# Finding the strain along [010] under uniaxial stress that gives Si6GeSn (Amm2) a chosen volume per atom

We want to find the strain along [010] under uniaxial stress at which Si6GeSn (Amm2) has a volume per atom of 23.421 Å³, give or take 0.020 Å³. To do so, we run calculations with GFN1-xTB in tblite. It helps to keep in mind that the calculations cover just -1.6, -0.8, 0, +0.8 and +1.6 %, and nothing beyond these settings.

At 0 %, the starting point, the result is 23.329 Å³. The value so far is too low. Since stretching a crystal usually gives it more volume, the next setting to try is +0.8 %, on the side this points to. It gives 23.410 Å³. The value now falls within the accepted range around the target, so the search is complete after two runs.